### Finding the pressure at which Al4Ga2Sb3N3 (P3m1) reaches a chosen volume per atom

Using VASP 6.6.1 with r2SCAN+rVV10, several runs were made to find the pressure at which Al4Ga2Sb3N3 (P3m1) has a volume per atom of 17.288 Å³, allowing a difference of 0.020 Å³. No settings other than 0, 0.5, 1, 1.5 and 2 GPa can be used in the calculations.

At 2 GPa, the first calculation gives 17.069 Å³.

The current result is too low. From physics it is known that pressure lowers the volume per atom. Following this, the next run used 1 GPa and gave 17.287 Å³. This result is close enough to the target of 17.288 Å³, and the search stops after two runs.